## Determination of the pressure giving a set density for SrHfP2 (R-3m)

For SrHfP2 (R-3m), which pressure gives a density of 6.079 g/cm³ within 0.007 g/cm³? Calculations with SevenNet-l3i5 in SevenNet decide. Restriction: the setting is limited to 0, 0.5, 1, 1.5 and 2 GPa.

The first run is at 1 GPa and gives 6.007 g/cm³. The value is too low. Given that pressure raises the density, the appropriate next setting is 1.5 GPa. The run with 1.5 GPa gives 6.042 g/cm³.

A straight line through the last two runs reaches the target at about 2.03 GPa. The nearest available setting is 2 GPa, which gives 6.077 g/cm³. The target is 6.079 g/cm³, and this result is within the tolerance. Total: three runs.

Summary of runs in the sequence carried out:

| pressure (GPa) | density (g/cm³) |
|---|---|
| 1 | 6.007 |
| 1.5 | 6.042 |
| 2 | 6.077 |